At which strain along [001] under uniaxial stress does the mean nearest-neighbour distance of LiGaO2 (P4/mmm) come to 1.9142 Å, within 0.0040 Å? Calculations with PBE in VASP answer this. Runs are available only at the following settings: -3, -2, -1 and 0 %.

At -2 %, the starting point, the result is 1.8876 Å. At this point the value is too low. We know that stretching a crystal usually moves its atoms apart. Following that, the next choice is -1 %, and the result is 1.9068 Å.

The last step went the right way but not far enough, so the next run goes further, to 0 %. It gives 1.9261 Å. No setting meets the tolerance. The target of 1.9142 Å lies between the results for -1 % and 0 %, but neither is close enough. The closest is -1 %, with 1.9068 Å. A straight line between the two results reaches 1.9142 Å at about -0.6 %.

All runs from this section are collected below, in the order in which they were made.

| strain (%) | mean nearest-neighbour distance (Å) |
|---|---|
| -2 | 1.8876 |
| -1 | 1.9068 |
| 0 | 1.9261 |